# Screening crystals that contain chlorine for a target effective electron mass

This memo tracks a search over 12 crystals that contain chlorine. Target effective electron mass: 0.59 mₑ, within 0.04 mₑ. Runs use GLLB-SC in GPAW 26.7.0, one crystal at a time. The crystal structures were relaxed beforehand with r2SCAN.

Earlier runs already give the minimum direct gap for all candidates. See the table.

```
candidate,structure,minimum direct gap (eV)
Cs2LiYCl6,Fm-3m,8.46
Cs2AgBiCl6,Fm-3m,4.24
CuCl,zinc blende,2.54
KClO3,Pnma,8.74
GeClF,P4/nmm,4.75
Ba2TlPCl2,P-6m2,2.04
NaCl,rock salt,9.54
Cu4ICl3,P-43m,2.32
CsCu2Cl3,Cmcm,4.63
Cs2SnCl6,Fm-3m,5.09
SnPbCl2F2,P4mm,5.07
ZrBN2Cl,I-4m2,5.00
```

The choice follows a trend seen in earlier results. For crystals that contain chlorine, those with a larger minimum direct gap mostly have a larger effective electron mass.

The first run is on Cs2AgBiCl6. It gives 0.38 mₑ. Too low, so we look for a larger minimum direct gap. GeClF has 4.75 eV. It gives 0.55 mₑ. That matches the target of 0.59 mₑ. This is the crystal sought.